A search was made for the strain along [100] under uniaxial stress at which the maximum atomic spin moment of VWO4 (Cmmm) equals 1.186 μB to within 0.008 μB, using PBEsol as implemented in VASP. Calculations are available only at -3, -2, -1 and 0 %, so the search is confined to these settings.

The value obtained at 0 %, the starting point, is 1.133 μB. With the first run placed at one end of the range of settings and its result too low, the remaining candidates all lay on one side, and the following run, at −2 %, gave 1.236 μB. According to a linear estimate from the last two runs, the target lies near −1.0 %. At −1 %, the nearest setting available, the calculation yields 1.184 μB. That result falls within the tolerance, which brought the search to an end.